# Search over biaxial strain in the (001) plane for a chosen volume per atom of Al2BAsN4 (Pm)

At which biaxial strain in the (001) plane does the volume per atom of Al2BAsN4 (Pm) come to 9.97 Å³, within 0.02 Å³? This was determined from PBE calculations in VASP. Only a fixed set of settings can be used for the runs, namely -0.75, 0, +0.75 and +1.5 %.

Starting at +0.75 %, the result is 9.87 Å³. The value so far is too low. Since stretching a crystal usually gives it more volume, the next run uses +1.5 %, which gives 9.97 Å³. The result is close enough to the target of 9.97 Å³, and two runs were needed in total.